The mean nearest-neighbour distance of WSe2 (P6_3/mmc) is to be brought to 2.5151 Å, within 0.0010 Å, by choosing the biaxial strain in the (0001) plane. PBE+D3(BJ) calculations in the unnamed plane-wave code are used. The possible settings are -3.6, -2.4, -1.2 and 0 %. Values between them were not calculated.

A first calculation at 0 % yields 2.5339 Å. So far the value was too high. The search moved to -2.4 % because stretching a crystal usually moves its atoms apart. This run gave 2.5207 Å. A straight line through the last two runs reaches the target at about -3.4 %. The nearest available setting is -3.6 %. It gives 2.5149 Å. This is within the tolerance, and the search ended.